## The strain along [001] under uniaxial stress needed for a given transverse strain of Nb3WC2 (Cm)

The aim is to find the strain along [001] under uniaxial stress that brings the transverse strain of Nb3WC2 (Cm) to 0.26 %, to within 0.03 %. Each run is a calculation with r2SCAN in VASP. Calculations are available only at -1, -0.5, +0.5 and +1 %.

The search begins at +1 %, which gives -0.24 %. So far the value is too low. It is known that a crystal that is stretched in one direction usually shrinks across it, and this points to -0.5 % as the next setting. The calculation there gives 0.13 %. A straight line through the last two runs reaches the target at about -1.03 %. The nearest available setting is -1 %, which gives 0.26 %. That is close enough to the target of 0.26 %, and the search stops here.

Each of the runs described so far appears in the table below, in the order in which it was carried out.

| strain (%) | transverse strain (%) |
|---|---|
| 1 | -0.24 |
| -0.5 | 0.13 |
| -1 | 0.26 |